Sought is the pressure at which SrCaSn2O6 (P4/mmm) has a mean nearest-neighbour distance of 2.153 Å, within 0.002 Å. Calculations with rigid-ion Morse in LAMMPS are used. Results can be obtained at 0, 4, 8 and 12 GPa and at no intermediate or additional settings.

Starting at 0 GPa, the result is 2.187 Å. It is known that pressure usually brings the atoms closer together. With the current value too high, 8 GPa was therefore chosen next, and 2.154 Å was obtained. With this, 2.153 Å is matched within the tolerance after two runs, and the search is closed.